The formation energy should be -1.410 eV/atom, within 0.050 eV/atom. Candidates: 12 crystals that contain iodine, calculated in turn with PET-OMat-S in UPET. The table lists the mean nearest-neighbour distance of each candidate, taken from earlier calculations.

| candidate | mean nearest-neighbour distance (Å) |
|---|---|
| CsGeI2Br (Fmmm) | 3.14 |
| AuPTeI (Pmc2_1) | 2.70 |
| MnGaTe2I (P2/m) | 2.80 |
| NaI (rock salt) | 3.27 |
| NaBiPI (R3m) | 2.96 |
| Ti2PI (P-6m2) | 2.60 |
| CsRbCdSnI6 (P2/m) | 3.23 |
| MgHf2IN3 (P4/mmm) | 2.29 |
| CaBiI (Fmmm) | 3.13 |
| ZnCdIN (R3m) | 2.48 |
| Cd4Bi6ICl (C2) | 2.86 |
| Cs2MnCoI6 (P-3m1) | 3.09 |

In earlier results for crystals that contain iodine, mean nearest-neighbour distance and formation energy mostly move in opposite directions: a larger mean nearest-neighbour distance goes with a lower formation energy. The next candidate is chosen on that basis.

1. Starting with Ti2PI: -0.684 eV/atom.
2. Above target. Next is Cs2MnCoI6, with a larger mean nearest-neighbour distance of 3.09 Å: -0.904 eV/atom.
3. The result is too high. Moving to a larger mean nearest-neighbour distance, NaI at 3.27 Å gives -1.377 eV/atom.

This crystal meets the target within the tolerance. The search stops here.